Runs with PBEsol in the unnamed code search for the share of Sn replaced by C that brings the transverse speed of sound of Si2Sn (Cm) to 5.080 km/s, within 0.100 km/s. The available settings are 0, 25, 50, 75 and 100 %, and nothing in between can be run.

A first calculation at 0 % returns 3.299 km/s. Run one took an extreme setting and fell short. Settings on one side are all that is left. Trying 50 % gives 4.123 km/s. Right direction, too short a step. Moving on to 75 % gives 5.050 km/s. Here the search ends, since the result is within the tolerance.